The question considered here is the biaxial strain in the (001) plane at which C (diamond) attains a mean nearest-neighbour distance of 1.5362 Å, with a tolerance of 0.0008 Å. Calculations with CHGNet 0.3.0, carried out in the chgnet package, are used to answer it. Calculations are available only at -2.25, -1.5, -0.75 and 0 %.

The search begins at -0.75 %, where the result is 1.5419 Å. So far the result is too high. It is known that stretching a crystal usually moves its atoms apart. The search therefore moves to -1.5 %, and the result there is 1.5380 Å. The direction of the last step was correct, but its size was not sufficient. A run further on, at -2.25 %, yields 1.5340 Å. Although 1.5362 Å lies between the results for -2.25 % and -1.5 %, which are adjacent among the available settings, both results lie outside the tolerance. The best available setting is therefore -1.5 %, with 1.5380 Å. Linear interpolation between the two gives approximately -1.84 % as the point where the target would be met.